Value of biaxial strain in the plane normal to [001] giving a required volume per atom for CrSe (CsCl type)

At which biaxial strain in the plane normal to [001] does the volume per atom of CrSe (CsCl type) reach 16.66 Å³, within 0.02 Å³? Calculations with PBEsol in the unnamed plane-wave code answer this. The settings open to calculation are -0.57, 0, +0.61 and +0.95 %, and no others.

The first run, at 0 %, gives 16.46 Å³.

So far the result is too low, and because stretching a crystal usually gives it more volume, the search moves to +0.61 %: 16.65 Å³.

This is within the tolerance. The search is complete after two runs.